At which pressure does the lattice parameter a of CuAg2Sn (Pmm2) come to 4.64 Å, within 0.01 Å? We answer this with PBE runs in SIESTA 5.4.2. We can run the calculations only at 0, 5, 10, 15 and 20 GPa.

Starting point 0 GPa. Result: 4.71 Å.

The value so far is too high. Since pressure usually shortens the lattice parameters, the next run moves to 5 GPa, which gives 4.64 Å.

This is within the tolerance, so the search stops here.